Which of 11 films that contain gallium has a surface energy of 1.837 J/m² within 0.040 J/m² is determined by PET-OMAD-S+D3(BJ) calculations in UPET 0.3.1, one candidate at a time. The mean nearest-neighbour distance of each candidate is known from earlier calculations:

| candidate | crystal structure | film | mean nearest-neighbour distance (Å) |
|---|---|---|---|
| GaInN2(11-20) | R-3m | 4.8 Å | 2.1269 |
| GaIn2AsP2(010) | Imm2 | 8.2 Å | 2.4555 |
| Al2Ga3P5(11-20) | R3m | 5.8 Å | 2.3219 |
| AlGaO3(0001) | R-3 | 8.8 Å | 1.8499 |
| Al4GaSb5(100) | Imm2 | 8.7 Å | 2.6368 |
| GaAs(110) | zinc blende | 12.1 Å | 2.4209 |
| AlGaInP3(11-20) | P3m1 | 8.0 Å | 2.3542 |
| GaBPN(11-20) | R3m | 4.8 Å | 1.6837 |
| ScGaN2(11-20) | P3m1 | 10.1 Å | 1.9392 |
| AlGa2As3(010) | Imm2 | 6.0 Å | 2.4285 |
| GaAlSb2(11-20) | R3m | 13.0 Å | 2.6217 |

Earlier results for films that contain gallium show that those with a larger mean nearest-neighbour distance mostly have a lower surface energy, which guides the choice.

First, AlGaO3(0001) is calculated: 1.545 J/m². This is too low, so a crystal with a smaller mean nearest-neighbour distance is next: GaBPN(11-20), at 1.6837 Å. It gives 1.874 J/m². With the target of 1.837 J/m² met within tolerance, this crystal ends the search. In total, two runs were made.